**Target transverse speed of sound within crystals of space group P4/mmm that contain oxygen**

Candidates are calculated one after another until one has a transverse speed of sound of 3.40 km/s, within 0.05 km/s. The pool holds 17 crystals of space group P4/mmm that contain oxygen. The method is MACE-MPA-0 in MACE. Already known for all candidates is the mean atomic mass. It appears in the table.

```
candidate,mean atomic mass (u)
CdCoO2,50.8
BaSrHfSnO6,61.8
SrCa2PbO,78.2
HfAl2SnO6,44.7
KTa2AgO6,60.5
Sr2CaPbO,87.7
TaAlPb2O6,71.8
Ba2HfTaO6,73.0
TiRuPb2O6,65.9
HfNbO4,55.9
Sr3Hf2TaO9,63.0
Ba2Zr3PbO9,60.0
Sr2ScTaO6,49.7
Ba2GePbO6,65.0
BaSnSeO2,73.4
SrAgO2,56.9
HfAl2PbO6,53.6
```

This search draws on earlier results for crystals of space group P4/mmm that contain oxygen. In those, the transverse speed of sound was mostly lower when the mean atomic mass was higher. The next candidate is chosen accordingly.

The calculation for BaSrHfSnO6 comes first. Its transverse speed of sound is 3.56 km/s.

The value is too high. The search moves to a higher mean atomic mass. For TiRuPb2O6, with 65.9 u, the result is 2.78 km/s.

If the last two results are joined by a straight line, the target corresponds to a mean atomic mass of roughly 62.6 u. Among those not yet calculated, Sr3Hf2TaO9 (63.0 u) is nearest, and the result is 3.43 km/s.

This crystal meets the target of 3.40 km/s. The search ends here.